Here is the question. At which biaxial strain in the (100) plane does the density of AgSbCl4 (C2/m) reach 3.77 g/cm³, within 0.01 g/cm³? We answer it with PBE+D3(BJ) calculations in the unnamed plane-wave code. There are runs at 0, +1, +2 and +3 %. Those are the only settings we can use.

At 0 %, the first run gives 3.80 g/cm³. Right now we are too high. From physics, stretching a crystal usually lowers its density. So the next run should use +1 %. That run gives 3.77 g/cm³. That is close enough to the target. The search took two runs.